Strain along [111] under uniaxial stress as a route to a target uniaxial stress in CdTe (zinc blende)

This search looks for the strain along [111] under uniaxial stress at which the uniaxial stress of CdTe (zinc blende) equals 0.6 GPa, to within 0.1 GPa. All runs are done with PET-OMAD-S in UPET. Runs can only be done at -2.4, -1.2, +1.2 and +2.4 %.

A first run at −1.2 % gives −0.6 GPa.

The current result is too low, and more stretching needs more tensile stress. The search therefore continues with +2.4 %, which gives 1.2 GPa.

A straight line through the last two runs reaches the target at about +1.2 %. The nearest available setting is +1.2 %, which gives 0.6 GPa.

That meets the target within the tolerance, so the search finishes with three runs.